A screen of crystals that contain zirconium by maximum lasting d-shell moment

In this part we want to find which of 12 crystals that contain zirconium has a maximum lasting d-shell moment of 0.278 μB, within 0.009 μB. The maximum lasting d-shell moment is calculated for one candidate at a time with PBEsol+DMFT in w2dynamics 1.1.5 on the bands of Quantum ESPRESSO 7.5. All crystal structures come from an earlier relaxation with PBEsol. The calculations assume a paramagnet at 600 K.

Here are the maximum instantaneous d-shell moments of all the candidates, as found in earlier calculations.

```
candidate    structure  max. instantaneous moment of a d shell (μB)
Zr2HfNbS8         C222                                         1.68
ZrCrMoN3          Imm2                                         2.01
ZrTaV4           I-4m2                                         1.89
ZrTi           WC type                                         1.66
ZrTi             P-6m2                                         1.67
ZrGa5Co         P4/mmm                                         1.34
ZrTaV4           F-43m                                         1.89
ZrWMoN3           Imm2                                         1.69
ZrV3C4           Pm-3m                                         1.74
Zr3Al3Ag2Pd      P-62m                                         0.78
ZrTiNbN3          Imm2                                         1.60
Zr2HfTiN2         Amm2                                         1.50
```

Among crystals that contain zirconium, earlier results show that a larger maximum lasting d-shell moment is mostly found where the maximum instantaneous d-shell moment is larger. This guided our choice. We started with ZrWMoN3, which gives 0.157 μB. Since this is too low, the next candidate should have a larger maximum instantaneous d-shell moment. We chose ZrTaV4 (I-4m2) (1.89 μB) and got 0.281 μB. This crystal fits the target of 0.278 μB, and the search ends after two runs.